The question is at which strain along [110] under uniaxial stress the maximum zone-centre phonon frequency without LO shift of ZrSO (P4/nmm) reaches 607.6 cm⁻¹, within 3.0 cm⁻¹. Calculations with PBEsol in VASP 6.6.1 answer it. Calculations are available only at -3, -2, -1 and 0 %, so the answer must be chosen from these settings.

Starting at 0 % gives 568.1 cm⁻¹. The opening run, at the outermost setting, returned a value that is too low. The remaining candidates all lie on one side of it, so −2 % follows, with a result of 598.6 cm⁻¹. From a linear estimate based on the last two runs, the target should lie near −2.6 %. The run at −3 %, the nearest available setting, gives 614.8 cm⁻¹. No available setting meets the target. The results for −3 % and −2 %, which are neighbouring settings, bracket 607.6 cm⁻¹, but neither lies within the tolerance. The closer is −3 %, with 614.8 cm⁻¹, and a straight line between the two results reaches 607.6 cm⁻¹ at about −2.6 %.